The question here is which of 12 crystals of space group P-43m has a minimum optical phonon frequency of 154.0 cm⁻¹, to within 4.0 cm⁻¹. I calculated the minimum optical phonon frequency of the candidates one after another with r2SCAN, using the unnamed code. Table 1 lists the mean nearest-neighbour distance of each candidate, taken from earlier calculations.

| candidate | mean nearest-neighbour distance (Å) |
|---|---|
| Al4Sb3As | 2.5701 |
| Mg3ZnSe4 | 2.5129 |
| Mg3CdTe4 | 2.8041 |
| Ta4GeC3 | 2.1529 |
| Al4SbAs3 | 2.4993 |
| AlB3As4 | 2.1620 |
| In7Au4Pd | 2.8112 |
| Ga3AlAs4 | 2.4542 |
| Al3InAs4 | 2.4871 |
| Zn4SeS3 | 2.3540 |
| Si7Ge | 2.3642 |
| Ga4PN3 | 2.0335 |

Earlier results for crystals of space group P-43m show that those with a larger mean nearest-neighbour distance mostly have a lower minimum optical phonon frequency. I used this trend to guide the choice of candidates.

I started the search with Ga3AlAs4, whose minimum optical phonon frequency came out as 81.4 cm⁻¹.

The result lies below the target, which calls for a smaller mean nearest-neighbour distance. I took Ga4PN3, at 2.0335 Å, and its calculation gave 157.9 cm⁻¹.

This agrees with 154.0 cm⁻¹ within the tolerance, so no further candidates needed to be examined.